Lattice parameter a of Ta2O5 (Cmmm) as a function of share of O replaced by F

This section determines the share of O replaced by F at which the lattice parameter a of Ta2O5 (Cmmm) reaches 3.902 Å, within 0.010 Å, using PBE calculations in VASP 6.6.1. Calculations are available only at the settings 0, 5, 10 and 20 %.

The first run, at 0 %, gives 3.871 Å. The value from the first run, made at the end of the available range, is too low. The search accordingly moves to the settings that remain on one side, beginning with 5 %, which gives 3.903 Å. This value lies within the tolerance of the target, so the search stops here.